## Target volume per atom for HfO2 (Pca2_1): search over biaxial strain in the (001) plane

At which biaxial strain in the (001) plane does the volume per atom of HfO2 (Pca2_1) come to 11.283 Å³, within 0.030 Å³? Calculations with SevenNet-l3i5 in SevenNet are used to answer this. Runs can be performed at -1.2, 0, +1.2 and +2.4 %, and at no other setting.

Run 1 is made at −1.2 % and gives 11.085 Å³. It is known that stretching a crystal usually gives it more volume. As the value was too low, the search moved to +1.2 %, and the result was 11.477 Å³. Linear estimation from the last two runs places the target near 0.0 %. The closest available setting, 0 %, gives 11.274 Å³. This meets the target within the tolerance. In total, three runs were needed.